Screening crystals that contain indium for a target volume per atom

Which of 11 crystals that contain indium has a volume per atom of 27.62 Å³, to within 0.30 Å³? We calculate the volume per atom for one candidate at a time, using GFN1-xTB in tblite 0.8.0. The table below lists the mean atomic mass of each candidate, which is already known.

| candidate | mean atomic mass (u) |
|---|---|
| In5As4N (Cm) | 88.8 |
| Al2Ga3InP6 (P1) | 47.0 |
| Al2InAs2P (I-4m2) | 58.3 |
| AlGa2InAs4 (P3m1) | 72.6 |
| Al3GaInAs5 (Cm) | 64.0 |
| In6AsP5 (C222) | 76.6 |
| GaIn4As2P3 (Cm) | 77.2 |
| In3As2P (C2) | 87.5 |
| Ga3In4AsN6 (R3m) | 59.1 |
| Al5Ga2InAs6N2 (Pm) | 54.2 |
| Al3InBP5 (Cm) | 36.1 |

In earlier results for crystals that contain indium, the mean atomic mass and the volume per atom mostly rise together, with a higher mean atomic mass going with a larger volume per atom. This tells us which candidate to pick.

1. We start with In6AsP5, whose volume per atom comes out as 26.83 Å³.
2. That is too low, so we pick a crystal with a higher mean atomic mass: GaIn4As2P3, whose mean atomic mass is 77.2 u. It gives 26.01 Å³.
3. For GaIn4As2P3, the result moved away from the target, not towards it. The mean atomic mass clearly does not tell the whole story, so the search goes on. We are below the target, so we go to In3As2P, whose mean atomic mass is higher at 87.5 u. This gives 27.51 Å³.

The result is near enough to 27.62 Å³, and this crystal is the one we wanted.